**CoIr (Pm): finding the biaxial strain in the (010) plane that gives a chosen density**

At what biaxial strain in the (010) plane does the density of CoIr (Pm) reach 16.642 g/cm³, within 0.040 g/cm³? Calculations with PET-OMat-S in UPET 0.3.1 answer this question. The settings open to calculation are -3, -2, -1 and 0 %.

We begin at -1 %. The result is 16.394 g/cm³.

At this stage the value is too low. Because stretching a crystal usually lowers its density, the search moves to -2 %. The result is 16.651 g/cm³.

This value is close enough to the target of 16.642 g/cm³. No further run is needed.

Interpolation puts the setting for exactly 16.642 g/cm³ at about -1.96 %.